A hunt through crystals of space group Pm-3m that contain fluorine for a given Debye temperature

There are 12 crystals of space group Pm-3m that contain fluorine to choose from. We want one with a Debye temperature of 344 K, give or take 10 K. Each candidate is calculated in turn with PBEsol in VASP.

The volume per atom of every candidate is already known from earlier calculations. Here they are.

| candidate | volume per atom (Å³) |
|---|---|
| Ba3CdF8 | 17.530 |
| Ca3CdF8 | 13.279 |
| Na4I3F | 29.530 |
| Na4H3F | 13.292 |
| Na4Br3F | 23.556 |
| Rb4ClF3 | 26.361 |
| K4HF3 | 19.215 |
| Li4ClF3 | 10.505 |
| K3SeF | 26.115 |
| K4IF3 | 28.118 |
| Sr3CdF8 | 15.230 |
| Ba3SrF8 | 18.380 |

A rule of thumb guides the next pick. In earlier results for crystals of space group Pm-3m that contain fluorine, those with a larger volume per atom mostly have a lower Debye temperature.

The search begins with K4IF3. The calculation gives 223 K. That is too low. So the next crystal should have a smaller volume per atom. We pick Na4Br3F, with 23.556 Å³. It gives 242 K. The result is below the target. We turn to a crystal with a smaller volume per atom: Ba3SrF8, at 18.380 Å³. Its result is 300 K. Fitting a straight line to the last two results gives a volume per atom of about 14.453 Å³. So Sr3CdF8 is next, at 15.230 Å³. Its result is 346 K. That is close enough to 344 K. The search among the crystals ends here.